### Finding the biaxial strain in the (001) plane that gives TiO2 (I4_1/amd) a chosen mean nearest-neighbour distance

For TiO2 (I4_1/amd), the biaxial strain in the (001) plane is to be found at which the mean nearest-neighbour distance comes to 1.9225 Å ± 0.0020 Å. Each setting is calculated with LDA in CP2K 2026.2. Within this protocol, a run can be made at each of -1.6, -0.8, 0, +0.8 and +1.6 %, and at no setting outside this list.

We begin at 0 %, which yields 1.9123 Å.

So far the result is too low. It is known that stretching a crystal usually moves its atoms apart. The search therefore continues with +1.6 %, and the calculation returns 1.9343 Å.

The last two runs, joined by a straight line, point to roughly +0.74 %. The closest setting that can be used is +0.8 %, and it yields 1.9229 Å.

The deviation from the target is now within the tolerance. The search therefore ends after three runs.